We look among 8 crystals that contain lanthanum for one with a Young's modulus of 33 GPa, within 7 GPa. The candidates are calculated one after the other with PBEsol, using VASP.

Each candidate's mean nearest-neighbour distance, known from earlier work of this kind, is given in the table that follows.

```json
[
  {"candidate": "NaLaHf2O6 (P4/mmm)", "mean nearest-neighbour distance (Å)": 2.188},
  {"candidate": "LaMg2Ag (Heusler)", "mean nearest-neighbour distance (Å)": 3.101},
  {"candidate": "LaScO3 (P-6m2)", "mean nearest-neighbour distance (Å)": 2.210},
  {"candidate": "LaI3 (P6_3/m)", "mean nearest-neighbour distance (Å)": 3.273},
  {"candidate": "LaYSe3 (P3m1)", "mean nearest-neighbour distance (Å)": 2.888},
  {"candidate": "La2MnGa6 (Fm-3m)", "mean nearest-neighbour distance (Å)": 2.645},
  {"candidate": "LaCuO3 (cubic perovskite)", "mean nearest-neighbour distance (Å)": 2.069},
  {"candidate": "LaCu2Si2 (Fmmm)", "mean nearest-neighbour distance (Å)": 2.551}
]
```

For crystals that contain lanthanum, previous results indicate that the Young's modulus is mostly lower where the mean nearest-neighbour distance is larger. The search makes use of this when choosing the next crystal.

We start with LaScO3. Its Young's modulus is 101 GPa. That is too high, so the next candidate is a crystal with a larger mean nearest-neighbour distance: LaCu2Si2, whose mean nearest-neighbour distance is 2.551 Å. It gives 186 GPa. Contrary to the rule of thumb, LaCu2Si2 takes us further from the target. Clearly mean nearest-neighbour distance is not the only factor, and we continue. Since the value exceeds the target, the next candidate should have a larger mean nearest-neighbour distance. This is LaI3, at 3.273 Å, which yields 33 GPa. The result fits the target, so this is the crystal in question. In all, three runs were made.